## Search over share of Pt replaced by Pd for a target volume per atom of PtSi (Pnma)

Calculations with PBEsol in the unnamed code are used to find the share of Pt replaced by Pd at which the volume per atom of PtSi (Pnma) comes to 14.63 Å³, within 0.02 Å³. Calculations can be carried out only at the following settings: 0, 25, 50, 75 and 100 %.

A first run was made at 50 %, giving 14.71 Å³. As the value is too high and the direction could not yet be judged, a second run was carried out at 100 %. A value of 14.53 Å³ was obtained.

The linear estimate based on the last two runs is about 72 %. Since 75 % is the nearest available setting, it was chosen, giving 14.63 Å³. The tolerance is met, so the search is ended here.